This example asks at which strain along [0001] under uniaxial stress the mean nearest-neighbour distance of Al2GaSb3 (P3m1) equals 2.6287 Å, to within 0.0020 Å. We answer it by calculations in UPET with PET-OMAD-S. Calculations are available only at the following settings: -2.4, -1.2, 0, +1.2 and +2.4 %.

At 0 %, the first calculation gives 2.6542 Å. The value so far is too high. Since stretching a crystal usually moves its atoms apart, the next setting should lie on the side this indicates, so we try -2.4 %. It gives 2.6296 Å. That is close enough to 2.6287 Å, and the search stops after two runs.